## Choice of biaxial strain in the (001) plane for a target minimum direct gap of HfO2 (P2_1/c)

Target: a minimum direct gap of 4.23 eV for HfO2 (P2_1/c), within 0.01 eV. The biaxial strain in the (001) plane is varied, and each run is calculated with PBE in VASP 6.6.1. Runs can be made at -2, -1, 0, +1 and +2 % and at no other settings.

Starting at -1 %, the result is 4.15 eV. Too low, and the direction is not yet known. A probe at 0 % gives 4.10 eV. A straight line through the last two runs reaches the target at about -2.6 %. The nearest available setting, -2 %, gives 4.23 eV. This is within tolerance of the target, 4.23 eV, and the search ends after three runs.